Question: which of the 12 crystals that contain magnesium reaches a minimum direct gap of 1.334 eV, within 0.100 eV? It is answered by calculating one candidate at a time with PBEsol in GPAW. Known in advance is the mean atomic mass of every candidate:

```
candidate	structure	mean atomic mass (u)
MgZnTe2	P-4m2	86.22
Mg2HfTiO6	I4/m	37.10
MgZn2BeTe4	P3m1	84.31
MgGeN2	R-3m	31.24
Mg2SiO4	Imma	20.10
NaMgHCl2	P2/m	23.84
MgPb3Te2Se2	P3m1	132.38
Mg2Cd3Te5	Imm2	102.38
Mg2Zn3CdSe6	P3m1	69.25
MgZnO2	I4_1/amd	30.42
BaMgZrHfO6	I-4	52.73
Mg2ZnHgTe4	Cm	103.12
```

Guide for the choice: in earlier results for crystals that contain magnesium, the minimum direct gap is mostly smaller where the mean atomic mass is higher. Candidate one, BaMgZrHfO6, has a minimum direct gap of 3.840 eV. Since the value is too high, the search moves to a higher mean atomic mass. The choice is MgPb3Te2Se2 (132.38 u), which gives 1.025 eV. Since the value is too low, the search moves to a lower mean atomic mass. The choice is Mg2ZnHgTe4 (103.12 u), which gives 0.937 eV. Against the rule of thumb, Mg2ZnHgTe4 moved the value away from the target. The mean atomic mass alone does not decide, and the search goes on. Since the value is too low, the search moves to a lower mean atomic mass. The choice is MgZn2BeTe4 (84.31 u), which gives 1.670 eV. The straight line through the last two points meets the target at a mean atomic mass near 92.93 u. The candidate closest to this is MgZnTe2 (86.22 u): 1.549 eV. To bring the value down, Mg2Cd3Te5 is taken next, since its mean atomic mass is higher (102.38 u). The result is 1.302 eV. Since this result meets the target within the tolerance, this crystal is the answer.